# Target volume per atom for MoSi2 (I4/mmm): scan of pressure

Sought: the pressure at which MoSi2 (I4/mmm) has a volume per atom of 13.31 Å³, within 0.04 Å³. Calculations with PBE in SIESTA. Only the settings 0, 3, 6, 9 and 12 GPa are available for runs.

At 0 GPa the value is 13.70 Å³. 6 GPa comes next, because the value is too high and pressure lowers the volume per atom. It yields 13.30 Å³. That matches 13.31 Å³ within tolerance, and the search stops here, after two runs. The setting for exactly 13.31 Å³, interpolated between runs, is about 5.85 GPa.